The task is to find the share of Ga replaced by Sn at which Ga4AsP3 (Pmm2) has a maximum gap near the Fermi level of 1.033 eV, within 0.040 eV. The runs use LDA in Quantum ESPRESSO. Runs can be made only at 0, 6.25, 12.5 and 25 %. Settings in between cannot be run.

Start at 0 %. Result: 1.204 eV.

The first run used a setting at one end of the range. Its result was too high. Only settings on one side remain. The next run uses 6.25 % and gives 1.041 eV.

The target was 1.033 eV. This result is within the tolerance, so the search ends.